AlGaInSb3 (P3m1): the strain along [1-100] under uniaxial stress that gives a volume per atom of 32.31 Å³ within 0.02 Å³ is sought. Each run uses PBE in VASP. We can compute at 0, +0.75, +1.5 and +2.25 %, and at no setting in between.

At +2.25 % the result is 32.57 Å³. As stretching a crystal usually gives it more volume, a value that is too high calls for a step toward +0.75 %. That run gives 32.32 Å³. That meets the target of 32.31 Å³ within tolerance. Search closed after two runs.